The task is to find the pressure at which the mean nearest-neighbour distance of Y2O3 (Ia-3) reaches 2.242 Å, within 0.003 Å. Each run is a PBEsol calculation in Quantum ESPRESSO. The workflow accepts 0, 4, 8 and 12 GPa as settings and no others.

A first calculation at 12 GPa gives 2.183 Å. The current value is too low. Since pressure usually brings the atoms closer together, the next run uses 8 GPa, which gives 2.200 Å. The linear estimate from the last two runs is about -1.9 GPa. The run at 0 GPa, the closest available setting, gives 2.241 Å. The target of 2.242 Å is met within the tolerance after three runs.